Calculations with r2SCAN in GPAW are used to find the strain along [0001] under uniaxial stress for which MoP (WC type) attains a mean nearest-neighbour distance of 2.4426 Å, to within 0.0007 Å. The settings considered here are restricted to -2.4, -1.6, -0.8 and 0 %.

The search is begun at 0 %, where 2.4560 Å is found. It is known that stretching a crystal usually moves its atoms apart. With the current value too high, the calculation was therefore repeated at -0.8 %, which yielded 2.4513 Å.

A linear estimate from the last two runs places the target near -2.28 %. The closest setting available is -2.4 %, and it yields 2.4425 Å. With this value, the target of 2.4426 Å is met within the tolerance, so the search was ended after three runs.